### Screening crystals of space group P4/nmm by effective hole mass

Among 10 crystals of space group P4/nmm, one with an effective hole mass of 0.334 mₑ, within 0.030 mₑ, is sought. Each candidate gets a separate PBEsol calculation in GPAW. For each candidate, the band gap from earlier calculations is as follows:

```
candidate  band gap (eV)
CsMgSb             0.772
CeHfO4             1.895
BaCdAsF            0.905
BaZrN2             0.916
RbTlO              0.688
SrCdBiF            0.424
NbPO5              3.245
RbLiSe             2.378
NaCuS              0.340
NaAgTe             0.377
```

In earlier results for crystals of space group P4/nmm, those with a larger band gap mostly have a larger effective hole mass. The choice of candidate follows this trend.

1. The first candidate is BaZrN2, with an effective hole mass of 0.439 mₑ.
2. Too high, so the search moves to a smaller band gap and takes RbTlO (0.688 eV), which yields 0.947 mₑ.
3. The value of RbTlO went the wrong way, so the band gap does not settle the result on its own. The search continues. Since the result lies above the target, NaCuS comes next, with a smaller band gap of 0.340 eV. Its value is 0.277 mₑ.
4. A linear estimate gives a band gap of about 0.370 eV for the target. Among those left, NaAgTe with 0.377 eV is closest, and its value is 0.153 mₑ.
5. Contrary to the rule, the result for NaAgTe is further from the target. Other factors besides the band gap play a part, and the search proceeds. Since the result lies below the target, SrCdBiF comes next, with a larger band gap of 0.424 eV. Its value is 0.349 mₑ.

This crystal fits the target, and no further candidates are needed.